### Finding a crystal with a chosen volume per atom among crystals of four elements

Among 11 crystals of four elements, we look for one with a volume per atom of 17.472 Å³ within 0.200 Å³, calculating the volume per atom with PET-OMat-S in UPET 0.3.1 for one candidate at a time.

We start from the known mean atomic mass of the candidates, listed below.

```
candidate    structure  mean atomic mass (u)
YAlInN3           P3m1                  45.5
Lu2YAlO6           R32                  56.2
ZrHfAl3C4        P-6m2                  44.3
LaCoNiGe2       P4/mmm                  80.4
Co2Pd4SiGe2         Pm                  79.7
TaNbAl12W2        Pmmm                  60.3
NbCoNiIr          Pmmm                 100.7
Sr2MgMoO6         I4/m                  39.1
CuAgP2Se2       Pmc2_1                  65.2
SrMgZnN2          P2/m                  41.1
ZrNb5CN5          P3m1                  53.2
```

Earlier results for crystals of four elements show that those with a higher mean atomic mass mostly have a larger volume per atom. This guides the choice of candidates.

We begin with SrMgZnN2, which gives 14.244 Å³. We continue with TaNbAl12W2, whose mean atomic mass is higher at 60.3 u, because the last result is too low. This yields 15.591 Å³. The last two results, joined by a straight line, point to a mean atomic mass of about 87.1 u. Among the candidates left, LaCoNiGe2 with 80.4 u is nearest, and its result is 17.415 Å³. The value lies within the tolerance, so this is the crystal in question and no further candidates need checking.